Finding the biaxial strain in the (0001) plane that gives AlGa4P5 (R3m) a chosen density

We want to find the biaxial strain in the (0001) plane at which AlGa4P5 (R3m) has a density of 4.01 g/cm³, give or take 0.01 g/cm³. To do so, we run calculations with LDA in VASP 6.6.1. Only the following settings can be computed: -2.25, -1.5, -0.75 and 0 %.

Starting at −0.75 %, the calculation returns 3.92 g/cm³. It is known that stretching a crystal usually lowers its density. Because the result obtained so far is too low, the next run uses −2.25 %, and it yields 4.01 g/cm³. The value now falls within the accepted range around the target, so the search is complete after two runs.